Screening crystals of space group I-4m2 for a target minimum direct gap

The question here is which of 10 crystals of space group I-4m2 has a minimum direct gap of 0.6 eV, to within 0.1 eV. I calculated the minimum direct gap of the candidates one after another with PBEsol, using VASP. Earlier calculations provide the volume per atom for each of the candidates. These values are collected in the table below.

```
candidate   volume per atom (Å³)
AlGa2SbAs2                 24.66
Y2TeSe2                    32.96
VInSi2O8                   10.15
Mg5TeS4                    24.40
Zn3Hg2SeS4                 22.15
B3AsP2                     12.22
ZrHf2SiO8                  11.92
LuNbSi2O8                  10.73
Zn3Te2S                    24.83
Ga5SbP4                    21.60
```

For crystals of space group I-4m2, previous results indicate that the minimum direct gap is mostly smaller when the volume per atom is larger. This guided my selection.

1. The first candidate was ZrHf2SiO8, for which I obtained a minimum direct gap of 4.1 eV.
2. Since the result is above the target, the next candidate was Y2TeSe2, with a larger volume per atom of 32.96 Å³. This gave 0.6 eV.

This matches the target of 0.6 eV within the tolerance, so the search ended here after two runs.